### Finding the biaxial strain in the (001) plane that gives CrRh3 (Cu3Au type) the wanted magnetocrystalline anisotropy energy

In this exercise, the biaxial strain in the (001) plane is varied until the magnetocrystalline anisotropy energy of CrRh3 (Cu3Au type) lies within 0.0002 meV/atom of 0.0047 meV/atom. The magnetocrystalline anisotropy energy is calculated with PBEsol in GPAW. Runs can only be set up at the following settings: -2, -1, 0, +1 and +2 %.

A first calculation at 0 % yields 0.0000 meV/atom. The value is too low. One run alone does not tell the direction, so we try +1 % next and get −0.0071 meV/atom. Next, a linear estimate from the last two runs gives about −0.7 %, so the run is made at −1 %. It gives 0.0048 meV/atom. With this, the result is within the tolerance and we stop after three runs.